The search covers 14 crystals of space group Pmm2. For each candidate, VASP calculates the mean nearest-neighbour distance with PBEsol. The target is 1.7140 Å, with a tolerance of 0.0300 Å. The search uses the known mean atomic mass of each candidate, given below.

| candidate | mean atomic mass (u) |
|---|---|
| K2CaTiO4 | 28.8 |
| AgAuHg2 | 176.5 |
| Cu6SiSn | 66.0 |
| TiIr4RuW2 | 160.7 |
| MgZnHg2Se4 | 100.8 |
| GaInAsN | 68.4 |
| Zr5Nb | 91.5 |
| MnFe2Ni5Pt4 | 103.4 |
| BPC2 | 16.5 |
| Al6Co2NiCuAg2 | 51.5 |
| Al4SbP2N | 38.2 |
| Zn4TeSe3 | 78.3 |
| YScAlInN4 | 41.5 |
| CeAuBiSb | 167.0 |

Earlier results cover crystals of space group Pmm2. They show that a higher mean atomic mass mostly comes with a larger mean nearest-neighbour distance. The workflow uses this to pick candidates. The search begins with Al4SbP2N, which gives a mean nearest-neighbour distance of 2.1804 Å. The target is lower than this result. The next choice is BPC2, whose mean atomic mass is lower, at 16.5 u. It gives 1.7017 Å. The calculation for BPC2 yields 1.7017 Å, which satisfies the target. No further candidates are needed. The search used two runs.